# Finding the pressure that gives BN (P6_3/mmc) a chosen maximum zone-centre phonon frequency without LO shift

For BN (P6_3/mmc), I searched for the pressure that gives a maximum zone-centre phonon frequency without LO shift of 1374.37 cm⁻¹ within 2.00 cm⁻¹, using calculations with r2SCAN+rVV10 in VASP 6.6.1. The settings available to me were 0, 2, 4 and 8 GPa, and no others.

I began with a run at 0 GPa, which gave 1362.68 cm⁻¹.
Since I had started at one end of the range and the result was too low, I could only move in one direction. I chose 2 GPa next, and it gave 1371.34 cm⁻¹.
The last step went the right way but not far enough, so I went further on to 8 GPa. This gave 1395.04 cm⁻¹.
Since the results at 2 GPa and 8 GPa were on either side of the target, my next run was at 4 GPa, in between. The result was 1379.58 cm⁻¹.
So the search ended here. The settings 2 GPa and 4 GPa are next to each other, and their results bracket 1374.37 cm⁻¹ without either being close enough. I report 2 GPa as the closest, with 1371.34 cm⁻¹. Drawing a straight line between the two results, I estimate that the target would be reached at about 2.7 GPa.

The table below lists all of my runs in the order I made them.

| pressure (GPa) | max. phonon at Γ, no LO shift (cm⁻¹) |
|---|---|
| 0 | 1362.68 |
| 2 | 1371.34 |
| 8 | 1395.04 |
| 4 | 1379.58 |